# Pressure needed to reach a target density in TaPtSe4 (C2/m)

The task is to find the pressure at which TaPtSe4 (C2/m) has a density of 9.558 g/cm³, to within 0.030 g/cm³. The calculations use LDA in SIESTA. For this question, results exist at 0, 1, 2, 3 and 4 GPa only.

The first run, at 0 GPa, gives 8.944 g/cm³. The value so far is too low. Since pressure raises the density, the next setting to try is 1 GPa, which gives 9.129 g/cm³. A linear estimate from the last two results puts the target near 3.3 GPa. We run the closest available setting, 3 GPa, and obtain 9.415 g/cm³. The last two results, joined by a straight line, reach the target at about 4.0 GPa. Taking the nearest available setting, 4 GPa, gives 9.540 g/cm³. This is within the tolerance, so the search ends here.